We look for an electron affinity of 4.2 eV, within 0.1 eV, among 12 films with (11-20) faces. Each candidate is calculated in turn with HSE03 in VASP 6.6.1. All structures used here come from an earlier relaxation with PBE. The band gap of each candidate is known from earlier calculations:

```
candidate          crystal structure                    film  band gap (eV)
TiSiC2(11-20)                   P3m1                   6.5 Å            1.4
Al5As4P(11-20)                   R3m                   4.0 Å            2.5
GaInSb2(11-20)                  P3m1                   4.5 Å            1.8
Hg2SeS(11-20)                   P3m1                   8.7 Å            1.4
AlN(11-20)                  wurtzite                   6.3 Å            3.7
AlInSbAs(11-20)                  R3m                   4.4 Å            2.0
Al2In2SbP3(11-20)                  –  8 Å, Sb at the surface            1.8
GaInAs2(11-20)                  P3m1                   6.3 Å            1.3
AlBN2(11-20)                     R3m                   5.7 Å            3.3
Al2AsP(11-20)                    R3m                   6.0 Å            0.8
Be3Se2O(11-20)                     –  11 Å, O at the surface            3.9
CdS(11-20)                         –   8 Å, S at the surface            2.6
```

For films with (11-20) faces, earlier results suggest that band gap and electron affinity move in opposite directions: a larger band gap usually means a smaller electron affinity. This is how the candidates are chosen.

First calculated: Al2In2SbP3(11-20), giving 3.7 eV.

The value falls short, so the next choice is GaInAs2(11-20), with a smaller band gap of 1.3 eV. It comes out at 4.2 eV.

Since this lies within the tolerance, the search ends with this crystal.